Here we want to know what pressure brings the lattice parameter a of FeC5O5 (C2/c) to 11.419 Å, within a tolerance of 0.030 Å. Each step is a calculation with HSE06+D3 using VASP 6.6.1. Keep in mind that runs can only be done at the following settings: 0, 1, 2 and 3 GPa.

To begin, a run at 0 GPa yields 11.733 Å. So far the value is too high. Since pressure usually shortens the lattice parameters, the next setting should lie on the side this points to, so we try 1 GPa. It gives 11.411 Å. We are now within the tolerance, which ends the search after two runs.